**Crystals of space group P3m1: screening for a target isotopically pure lattice thermal conductivity at 300 K**

We search 8 crystals of space group P3m1 for one with an isotopically pure lattice thermal conductivity at 300 K of 54 W/(m K), within 2 W/(m K), and calculate the isotopically pure lattice thermal conductivity at 300 K with r2SCAN in the unnamed plane-wave code for one candidate at a time.

The table shows the Debye temperature of every candidate, taken from earlier calculations.

```
candidate   elastic Debye temperature (K)
Mg2ZnCdO4                           401.4
Zn3TeS2                             299.7
Cd2HgS3                             193.2
Si5Sn                               492.7
Ga2InSbAs2                          276.4
In2AsP                              273.6
ZnCdO2                              279.4
Si5Ge                               580.7
```

The choice follows a trend from earlier results for crystals of space group P3m1: where the Debye temperature is higher, the isotopically pure lattice thermal conductivity at 300 K is mostly higher. For ZnCdO2, the first candidate, we get 6 W/(m K). The last value lies below the target, so the next candidate needs a higher Debye temperature. We choose Si5Sn (492.7 K), which gives 55 W/(m K). This is the crystal in question, and the search ends after two runs.